## A crystal with the wanted longitudinal speed of sound among crystals that contain hafnium

We look for a crystal among 9 crystals that contain hafnium with a longitudinal speed of sound of 6.0 km/s, to within 0.1 km/s. Each run covers one candidate, with PET-OMat-S in UPET 0.3.1. Each candidate's mean atomic mass is known beforehand:

```
candidate,structure,mean atomic mass (u)
LaZrHf2,Pmm2,147
HfTi2N3,C2/c,53
Hf3Ti2WN6,Pm,75
HfTiSnN3,I4mm,65
Zr2HfTaNb2N6,P3m1,68
HfTi3N2,Amm2,58
Sr2HfCrO6,P4/mmm,50
HfTa2WSi4,Pm,105
HfNbGa4,Pmmm,92
```

Earlier results show that for crystals that contain hafnium the mean atomic mass and the longitudinal speed of sound mostly move in opposite directions: a higher mean atomic mass, a lower longitudinal speed of sound. The choice follows this rule. Run 1, HfTiSnN3: 5.5 km/s. This is too low, so next is a crystal with a lower mean atomic mass: HfTi2N3, with 53 u. It gives 7.2 km/s. A straight line through the last two results puts the target at a mean atomic mass of about 61 u. Of the remaining candidates, HfTi3N2 comes nearest (58 u) and gives 6.8 km/s. The search has ended without a match. The results so far and the search rule put the wanted mean atomic mass between 58 u and 65 u, but no untried candidate falls in that range. The closest result came from HfTiSnN3, with 5.5 km/s.